### Which biaxial strain in the (0001) plane brings Co5Ni4Pd (P3m1) to the wanted volume per atom

At which biaxial strain in the (0001) plane does Co5Ni4Pd (P3m1) reach a volume per atom of 11.196 Å³, within 0.020 Å³? I worked this out with SevenNet-0 calculations in SevenNet. The setup allows runs at -2.25, -1.5, -0.75 and 0 %, but not at any other setting.

I started at 0 %, which gave 11.427 Å³.
With the current value too high, and given that stretching a crystal usually gives it more volume, the sensible next step was -0.75 %. It produced 11.311 Å³.
Drawing a straight line through the last two results puts the target near -1.49 %, so I went to the closest setting, -1.5 %, and got 11.193 Å³.
With that, the target of 11.196 Å³ is met within the tolerance, and the search is done.